## A set volume per atom sought among crystals of space group P3m1 that contain lead

Of 10 crystals of space group P3m1 that contain lead, one was sought with a volume per atom of 31.74 Å³, within 0.70 Å³. The volume per atom was calculated candidate by candidate, using SCAN in VASP. Before the runs, the mean atomic mass of all candidates was available, as follows.

```
candidate  mean atomic mass (u)
Ge2Pb5C3                  121.7
MgPbAs2                    95.3
Ge7Pb                      89.5
GeSn2Pb                   129.3
Pb4Te3Se                  161.3
GeSn2Pb3                  155.3
Ag2PbAsI                  125.0
Si2Pb                      87.8
Ge5PbC2                    74.3
Pb2SbI                    165.8
```

Earlier results for crystals of space group P3m1 that contain lead showed that those with a higher mean atomic mass mostly had a larger volume per atom. This guided the choice of candidates.

First candidate: Ge7Pb. Its volume per atom came out as 24.98 Å³.

To bring the value up toward the target, a higher mean atomic mass was tried: Ag2PbAsI, at 125.0 u, which gave 27.64 Å³.

The last result was below the target. Next was GeSn2Pb3, chosen for its higher mean atomic mass of 155.3 u, and it gave 35.84 Å³.

A straight line through the last two results put the target at a mean atomic mass of about 140.1 u. Of those left, GeSn2Pb came nearest (129.3 u) and gave 33.20 Å³.

The search ended without a match. The results so far and the rule guiding the search indicated that the wanted crystal should have a mean atomic mass between 125.0 u and 129.3 u, but none of the untried candidates fell in that range. The closest result was that of GeSn2Pb, at 33.20 Å³.